Here the effective hole mass of HfSi2SnO8 (Imm2) should come out at 1.655 mₑ, within 0.007 mₑ. The unknown is the biaxial strain in the (001) plane. We search for it with r2SCAN runs in VASP. Bear in mind that the runs are limited to -0.8, 0, +0.8 and +1.6 %.

To begin, we take -0.8 %. This yields 1.563 mₑ.

Starting at an extreme setting gave a value that was too low. Only one direction is now open. The next run uses 0 % and returns 1.604 mₑ.

A linear estimate from the last two points puts the target near +1.00 %. We run at +0.8 %, the closest setting on offer, and get 1.653 mₑ.

The target is met, so the search finishes.